# Which of the crystals that contain germanium has the wanted band gap

There are 15 crystals that contain germanium to choose from. The target is a band gap of 1.565 eV, with a tolerance of 0.080 eV. The candidates are calculated one after another with HSE06 in VASP 6.6.1. A relaxation with r2SCAN+rVV10 was done first. The calculations here use the resulting structures.

The mean atomic mass is already known for every candidate. It is listed in the table below.

| candidate | structure | mean atomic mass (u) |
|---|---|---|
| GeTe | wurtzite | 100.1 |
| GeSb2Se4 | R3m | 90.3 |
| Ge8Te3Se4S | Pm | 82.0 |
| GeS | P3m1 | 52.3 |
| Ge4TeSe3 | P2_1/m | 81.9 |
| Ge2TeSe | P2_1/m | 88.0 |
| TlGeTe3 | P-31m | 132.0 |
| GeSnS2 | P2_1/c | 63.9 |
| In2Ge2Te5 | P-3m1 | 112.5 |
| GeH4 | C2/c | 15.3 |
| PdGeO3 | C2/m | 45.4 |
| ScGe2BiTe5 | R3m | 115.2 |
| GeTe | Ibam | 100.1 |
| GeSb2S4 | R3m | 63.5 |
| GeSnSeS | Pc | 75.6 |

We use a trend to guide the search. For crystals that contain germanium, earlier results link a higher mean atomic mass to a smaller band gap in most cases.

1. For the first run, I chose TlGeTe3. Its calculated band gap is 0.000 eV.
2. The result falls short of the target. The next crystal needs a lower mean atomic mass. GeSnS2 fits this with 63.9 u. Its result is 1.524 eV.

The result lies within the tolerance. This crystal is the answer, found after two runs.